# A target change in volume per atom among point defects in crystals that contain arsenic

This search asks which of 14 point defects in crystals that contain arsenic reaches a change in volume per atom of -0.9 %, within 0.2 %. We use MACE-MPA-0 in MACE 0.3.16 and calculate one candidate at a time. We begin with what earlier calculations tell us: the distance to the site's neighbours of every candidate, shown in the table below.

\begin{tabular}{lrrr}
\hline
candidate & crystal structure & defect & mean distance to neighbours (Å) \\
\hline
K2GeAs2 & Ibam & 25\% Se & 2.663 \\
Al2Ga2InAs5 & R3m & 6.67\% Ge & 2.503 \\
K4ZnAs2 & R-3m & Cd-doped, cell of 28 atoms & 2.497 \\
Ga3SbAs2 & Cm & 16.7\% Be & 2.375 \\
TaAs & WC type & 12.5\% C, +1.5\% biaxial strain in the (0001) plane & 2.376 \\
Nb2AsC & P6\_3/mmc & Bi-doped, cell of 32 atoms & 2.843 \\
AlBAs2 & Cm & Hg-doped, cell of 32 atoms & 2.625 \\
AlTlAsP & R3m & Cd-doped, cell of 32 atoms & 2.575 \\
AlIn4As2P3 & R3m & Se-doped, cell of 30 atoms & 2.769 \\
ZnSnAsP & Pmm2 & 25\% Si & 2.486 \\
AlInAsP & P3m1 & Si-doped, cell of 36 atoms & 2.503 \\
SrIn2As2 & P6\_3/mmc & P-doped, cell of 30 atoms & 2.689 \\
GaAs & Pa-3 & 12.5\% Ge & 2.537 \\
Fe4AsP & P4mm & Ge-doped, cell of 24 atoms & 2.443 \\
\hline
\end{tabular}

Earlier results for point defects in crystals that contain arsenic show that those with a larger distance to the site's neighbours mostly have a larger change in volume per atom. We used this to guide our choice of candidates.

1. First we calculate Bi-doped Nb2AsC, which gives 2.1 %.
2. This is too high, so we next take a crystal with a smaller distance to the site's neighbours: K2GeAs2 with 25% Se, whose distance to the site's neighbours is 2.663 Å. It gives 0.1 %.
3. A linear estimate from the last two results points to a distance to the site's neighbours of roughly 2.573 Å. Among the crystals not yet calculated, Cd-doped AlTlAsP is nearest at 2.575 Å, and we obtain -0.4 %.
4. From a linear estimate based on the last two results, a distance to the site's neighbours of about 2.487 Å should reach the target. The best match left is ZnSnAsP with 25% Si, at 2.486 Å, which gives -0.9 %.

So this is the crystal that was sought, and the search ends at this point.